This entry records the search for a crystal, among 11 crystals that contain ruthenium, with a density of states near the Fermi level of 0.53 states/eV per atom, within 0.03 states/eV per atom. The density of states near the Fermi level is calculated with PBE in PySCF, one candidate at a time. The crystal structures had been relaxed with PBEsol before these calculations were performed.

The table below gives the known mean atomic mass for every candidate.

```
candidate	structure	mean atomic mass (u)
AlRu	CsCl type	64
RuPbO3	cubic perovskite	71
CaRuO3	cubic perovskite	38
RuSi	CsCl type	65
LaRu2Si2	I4/mmm	79
CuRu3	P4/mmm	92
SrRuO3	cubic perovskite	47
LaRu3Si2	P6/mmm	83
PtRu3	Cu3Au type	125
TiAlNiRu	P4mm	59
AgRu3	P4/mmm	103
```

The search is guided by earlier results for crystals that contain ruthenium: in these, a higher mean atomic mass is mostly accompanied by a higher density of states near the Fermi level.

CuRu3 is taken as the starting candidate, and its density of states near the Fermi level is found to be 1.22 states/eV per atom. That is too high, so the next candidate has a lower mean atomic mass: SrRuO3, at 47 u. It gives 0.55 states/eV per atom. This is close enough to the target of 0.53 states/eV per atom, and the search concludes with this crystal after two runs.